We seek, among 8 crystals of space group R3 that contain phosphorus, a crystal whose elastic constant C44 equals 31.8 GPa to within 3.0 GPa, calculating the elastic constant C44 of each candidate in turn with SevenNet using SevenNet-0.

Earlier calculations provide the volume per atom for every candidate, as summarised below.

```
candidate  volume per atom (Å³)
TaWMoP3                    15.0
Al6AsP5                    21.3
TaMnMoP3                   13.8
Ga5InP6                    21.7
TaNbMoP3                   15.5
In6AsP5                    26.7
Ga6AsP5                    21.3
Li2TaPO6                    9.1
```

Earlier results for crystals of space group R3 that contain phosphorus point to a common trend: where the volume per atom is larger, the elastic constant C44 is mostly lower. This relation guided the choice of candidates.

The first candidate is Li2TaPO6, whose elastic constant C44 comes out as 127.7 GPa. Because the last value is too high, Al6AsP5 is chosen next for its larger volume per atom of 21.3 Å³, yielding 29.9 GPa. As this result meets the target within the tolerance, this crystal is the one being looked for, and the search was complete after two runs.